I looked for the biaxial strain in the (110) plane at which the strain normal to the plane of In2BiSb (P4mm) hits 2.69 % (tolerance 0.20 %), using LDA in SIESTA 5.4.2. Runs are only available at -2.4, -1.2, +1.2 and +2.4 %.

Starting at +2.4 %: -1.93 %. The value is too low, and since a crystal that is stretched in a plane usually gets thinner across it, the next run uses +1.2 %. It gives -0.98 %. A straight line through the last two runs reaches the target at about -3.4 %. The nearest available setting is -2.4 %, which gives 2.66 %. That is within the tolerance, so the search stops here.